Using PBEsol in VASP, we searched for the biaxial strain in the (0001) plane at which the volume per atom of Y2Se2S (P-6m2) came to 29.7 Å³, within 0.1 Å³. For this question, the available settings were -1, 0, +1 and +2 %, and each run used one of these values.

The first setting tried was 0 %, and the result was 29.0 Å³. At this point the value was too low. From physics, stretching a crystal usually gives it more volume. Following this, +1 % was run next and gave 29.5 Å³.

The change went the right way but fell short of the target, so I went further, to +2 %. It gave 30.0 Å³. The search ended without a suitable setting. The target of 29.7 Å³ lay between the results for +1 % and +2 %, which are neighbouring settings, but neither result was within the tolerance. The closer one was +1 %, with 29.5 Å³, and a straight line between the two results reached the target at about +1.4 %.